**Searching crystals that contain magnesium for a wanted band gap**

Among 10 crystals that contain magnesium, which one reaches a band gap of 4.329 eV within 0.200 eV? The band gap is calculated for a single candidate at a time, using HSEsol in VASP. The crystal structures had been relaxed with HSE06 before these calculations. For every candidate we already know the mean atomic mass, given in the following table.

| candidate | structure | mean atomic mass (u) |
|---|---|---|
| Mg2ZnCdO4 | P3m1 | 36.3 |
| Mg2Zn2HgSe5 | I-4m2 | 77.5 |
| Sr2MgSb2 | Cmc2_1 | 88.6 |
| MgSnPbSe3 | P3m1 | 97.9 |
| Mg6Se5S | C2/m | 47.7 |
| MgCN2 | P6_3/mmc | 16.1 |
| Mg6SeS5 | P-62m | 32.1 |
| Mg2ZnAs2 | P3m1 | 52.8 |
| MgS | wurtzite | 28.2 |
| Mg2HgAs2 | P3m1 | 79.8 |

Among crystals that contain magnesium, a higher mean atomic mass has mostly gone together with a smaller band gap in earlier results. This helps us decide which candidate to try.

For the first candidate, Mg6Se5S, the calculation gives 2.719 eV. Too low, so we move to a lower mean atomic mass and try MgCN2 (16.1 u). Its result is 4.962 eV. From the last two results, a straight line reaches the target at a mean atomic mass of about 25.0 u. We take MgS (28.2 u), the nearest remaining candidate, and get 4.381 eV. The value agrees with the target within the tolerance, and the search is complete after three runs.